The question here is which of 12 crystals that contain zinc has an effective hole mass of 2.12 mₑ, within 0.03 mₑ. We calculate the effective hole mass for one candidate at a time with GLLB-SC in GPAW 26.7.0. The crystal structures had been relaxed with PBE before these calculations.

We start from the minimum direct gap of the candidates, which earlier calculations have already provided.

| candidate | structure | minimum direct gap (eV) |
|---|---|---|
| Zn2Cd2SeS3 | P3m1 | 2.147 |
| Zn5Te3Se2 | Cm | 1.534 |
| ZnSnH6 | Imma | 2.202 |
| MgZnO2 | P-4m2 | 4.195 |
| Na2ZnS2 | P2_1/c | 4.522 |
| MgZn2O3 | P3m1 | 3.066 |
| Zn7HgS8 | P3m1 | 2.784 |
| K6ZnTe4 | P6_3mc | 3.780 |
| Zn2Be2SeS3 | P3m1 | 3.368 |
| ZnCO3 | R-3c | 6.871 |
| Zn3CdSe4 | Pmm2 | 1.756 |
| CaZnCdTe3 | P3m1 | 1.531 |

For crystals that contain zinc, earlier results suggest that the minimum direct gap and the effective hole mass tend to rise together: a larger minimum direct gap mostly means a larger effective hole mass. That guides which candidate to try. Our first calculation is for Zn3CdSe4. The result is 0.26 mₑ. To bring the value up, we choose a crystal with a larger minimum direct gap, namely ZnCO3 (6.871 eV). The result is 2.11 mₑ. This is close enough to the target of 2.12 mₑ, so the search ends with this crystal after two runs.